The aim of this search is to find which of 11 crystals that contain lanthanum has a mean nearest-neighbour distance of 1.558 Å, within 0.040 Å. The mean nearest-neighbour distance is calculated for one candidate at a time with PET-OMat-S in UPET 0.3.1. The table below gives the known mean atomic mass for every candidate.

```
candidate   structure  mean atomic mass (u)
LaN         rock salt                 76.46
LaOF             R-3m                 57.97
LaAl3Cu          I4mm                 56.68
CsLaS2           R-3m                 83.98
LaGaNi2Si        I4mm                 70.82
La2TiNiO6       Fm-3m                 48.04
LaCeAl2Sn2      P-6m2                 95.07
La3ScBr3        Pm-3m                100.20
La2MnSnO6        C2/m                 54.75
LaSc3B4O12        R32                 25.45
LaCo2P2        I4/mmm                 63.74
```

Within crystals that contain lanthanum, earlier results suggest that the mean nearest-neighbour distance is mostly larger where the mean atomic mass is higher. The candidates are chosen with this in mind. The search started from La2MnSnO6, for which the calculated mean nearest-neighbour distance is 2.147 Å. The result lies above the target. Accordingly, LaSc3B4O12 was selected, whose mean atomic mass of 25.45 u is lower. Its calculation yielded 1.545 Å. This crystal meets the requirement, and the search is accordingly closed.